Matching a required elastic constant C33 within crystals that contain titanium

This section searches 13 crystals that contain titanium for an elastic constant C33 of 246.6 GPa, with a tolerance of 20.0 GPa. Each candidate is calculated in turn with PET-OMat-S using UPET 0.3.1.

Earlier calculations give the formation energy of each candidate, listed in the following table.

\begin{tabular}{lrr}
\hline
candidate & structure & formation energy (eV/atom) \\
\hline
Ti3Al2Mo3 & R32 & -0.27 \\
Ti2CoCuSn2 & P3m1 & -0.28 \\
Ti2CrMo5N8 & P3m1 & -0.74 \\
Ti6NbCrC4 & P-6m2 & -0.55 \\
TiMoC & I-4m2 & -0.41 \\
TiMoSi & P3m1 & -0.05 \\
Ti2V2Si4As3P & I4mm & -0.53 \\
Y3Ti3Al2C2 & P4mm & -0.37 \\
Li2TiCoAs2 & P-4m2 & -0.66 \\
Ti4VC5 & R-3m & -0.80 \\
TiMo3N4 & P-6m2 & -0.77 \\
TiNbSiC & R3m & -0.59 \\
TiIn3C3 & P6\_3/mmc & 0.75 \\
\hline
\end{tabular}

Within crystals that contain titanium, earlier results link a higher formation energy to a smaller value of elastic constant C33 in most cases. The candidates are chosen accordingly.

1. First, Ti2CrMo5N8 is calculated, giving an elastic constant C33 of 679.4 GPa.
2. To bring the value down, the next candidate is TiMoSi, with a higher formation energy of −0.05 eV/atom. Its result is 219.0 GPa.
3. A linear estimate from the last two results puts the target near a formation energy of −0.09 eV/atom. The nearest remaining candidate is Ti3Al2Mo3 (−0.27 eV/atom), which yields 217.9 GPa.
4. Contrary to the rule of thumb, Ti3Al2Mo3 lies further from the target than the previous candidate. Other factors besides the formation energy evidently matter, and the search goes on. Because the result is too low, Y3Ti3Al2C2 is calculated next. Its formation energy of −0.37 eV/atom is lower, and it yields 172.5 GPa.
5. The calculation for Y3Ti3Al2C2 did not bring the result closer to the target, which shows that factors other than the formation energy play a part. The search goes on. Because the result is too low, Ti2V2Si4As3P is calculated next. Its formation energy of −0.53 eV/atom is lower, and it yields 258.0 GPa.

This crystal fulfils the condition, which concludes the search.